**The density of states near the Fermi level across films that contain titanium and a match to the target**

I went looking among 11 films that contain titanium for one with a density of states near the Fermi level of 1.33 states/eV per atom (tolerance 0.04 states/eV per atom), running Quantum ESPRESSO 7.5 with PBE on one candidate after another. For each candidate, the mean nearest-neighbour distance is known from calculations done before:

| candidate | crystal structure | film | mean nearest-neighbour distance (Å) |
|---|---|---|---|
| NaTiO2(11-20) | R-3m | 6.0 Å | 2.0421 |
| Ti2CrN3(110) | I4/mmm | 8.4 Å | 2.0130 |
| HfTiN(100) | Pmn2_1 | 6.3 Å | 2.0398 |
| ZrTiGe2(11-20) | R-3m | 7.6 Å | 2.5917 |
| Hf2Ti2CN3(11-20) | R-3m | 6.3 Å | 2.0827 |
| Ti3Sn(001) | Cmcm | 9.5 Å | 2.7889 |
| TiPdGe(10-10) | P-62m | 15.4 Å | 2.5717 |
| Ti3Al(10-10) | – | 11 Å, Al at the surface | 2.6370 |
| TiMo2(010) | Fmmm | 9.1 Å | 2.6865 |
| Ti6CN5(010) | C2/m | 4.5 Å | 2.0675 |
| HfTi3N4(110) | P4/mmm | 8.7 Å | 2.0598 |

From what we already know about films that contain titanium, a higher density of states near the Fermi level usually comes with a larger mean nearest-neighbour distance. That guided the next pick. The first crystal I calculated was NaTiO2(11-20), which gave 0.50 states/eV per atom. That was too low. I tried TiMo2(010) next, with a mean nearest-neighbour distance of 2.6865 Å, which is larger, and found 1.10 states/eV per atom. Too low. Next I took Ti3Sn(001), whose mean nearest-neighbour distance is larger (2.7889 Å), and got 1.43 states/eV per atom. After three runs, I have to stop the search without a match. Going by the results so far and the rule I used to pick candidates, the crystal we want should have a mean nearest-neighbour distance between 2.6865 Å and 2.7889 Å, but none of the candidates I haven't tried yet falls in that range. The closest I got was Ti3Sn(001)'s, at 1.43 states/eV per atom.